Finding the biaxial strain in the (0001) plane that gives BN (P6_3/mmc) a chosen band gap

Which biaxial strain in the (0001) plane gives BN (P6_3/mmc) a band gap of 3.418 eV, within 0.020 eV? We answer this with optB88-vdW calculations in SIESTA. The structures come from an earlier relaxation with rev-vdW-DF2. Runs are available at -2, -1, 0, +1 and +2 % and at no other setting, so the answer must be one of these.

The first run, at 0 %, gives 3.494 eV.
Too high. With only one run we lack a direction, so we calculate at +1 % and find 3.418 eV.
This is within the tolerance, so the search stops here.